We sought, among 11 films that contain aluminium, a crystal with an ionisation energy of 5.32 eV to within 0.07 eV. Candidates were calculated one after another with PBE using Quantum ESPRESSO 7.5. Values of the band gap from earlier calculations are collected for all candidates in the following table.

```
candidate            crystal structure                    film  band gap (eV)
Sc4AlInN6(010)                    Pmmn                   9.4 Å            1.2
AlH3(11-20)                       R-3c                   9.0 Å            1.9
Al2SbP(11-20)                      R3m                   8.3 Å            1.0
GaAlN2(11-20)                        –  8 Å, Ga at the surface            2.1
AlGaO3(0001)                       R-3                  13.4 Å            3.6
Al2Ga2AsP3(11-20)                  R3m                   9.8 Å            1.0
Al2GaP3(010)                      Imm2                   5.8 Å            0.6
AlGaWO6(100)                   P-42_1m                   9.2 Å            1.4
Al2InP2N(010)                        –  12 Å, N at the surface            0.5
Al5Ga3In2N10(11-20)                  –  8 Å, In at the surface            1.3
Al2Ga3AsP4(100)                   Imm2                   7.9 Å            1.3
```

The choice of candidates was guided by earlier results for films that contain aluminium, in which a larger band gap mostly goes with a higher ionisation energy. For AlH3(11-20), the first candidate, the calculation yields 6.58 eV. With the value above the target, the search moved to Al2GaP3(010), a crystal with a smaller band gap (0.6 eV), which gives 5.56 eV. Fitting a straight line to the last two points, the target corresponds to a band gap near 0.3 eV. Al2InP2N(010), at 0.5 eV, is the nearest candidate left and yields 4.80 eV. With the target set at 5.32 eV, the search did not yield a matching crystal. The rule applied throughout, together with the results obtained, constrains the band gap of the wanted crystal to lie between 0.5 eV and 0.6 eV. None of the candidates not yet examined falls in this window, and the best approximation remains Al2GaP3(010), with 5.56 eV.